We have been determining, by calculation with PET-MAD-S 1.6 in UPET, which pressure gives AlSbO4 (P3_121) a lattice parameter a of 5.11 Å to within 0.02 Å. The calculations could only be carried out at 0, 1.5, 3 and 6 GPa, so the answer has to be read from these settings.

Our starting point was 0 GPa, where the calculation gave 5.22 Å. The value obtained so far was too high, and since pressure usually shortens the lattice parameters, the search moved to 3 GPa, which gave 5.00 Å.

From a linear estimate based on the last two runs we expected the target at about 1.5 GPa, so we ran at 1.5 GPa, the closest setting available, and obtained 5.10 Å. The result matches the target of 5.11 Å within the tolerance, and with three runs made the search was finished.